The task is to find the biaxial strain in the (0001) plane at which MgCl2 (R-3m) has a density of 2.45 g/cm³. A result within 0.01 g/cm³ counts. We use MACE-MPA-0+D3(BJ) in MACE. Keep in mind that we cannot pick any setting we like. Runs exist for -1.2, 0, +1.2 and +2.4 % and nothing else.

Our starting point is 0 %. There the value is 2.41 g/cm³. We are too low at the moment. Recall that stretching a crystal usually lowers its density. This points us to −1.2 %, which gives 2.45 g/cm³. That meets the tolerance. No further runs are needed.